Calculations with PBE, run in the unnamed code, can tell us at which pressure the density of Ti3NiSi4 (Pmm2) comes to 4.84 g/cm³, within a tolerance of 0.03 g/cm³. The calculations can only be carried out at a fixed set of settings, namely 0, 4, 8 and 16 GPa.

The search opens at 0 GPa, with a result of 4.56 g/cm³. It is known that pressure raises the density. Because the result obtained so far is too low, the next run uses 4 GPa, and it yields 4.71 g/cm³. A linear estimate from the last two runs puts the target near 7.5 GPa. The nearest setting we can use is 8 GPa, and it yields 4.83 g/cm³. With this, the target of 4.84 g/cm³ is met within the tolerance, and no further runs are needed.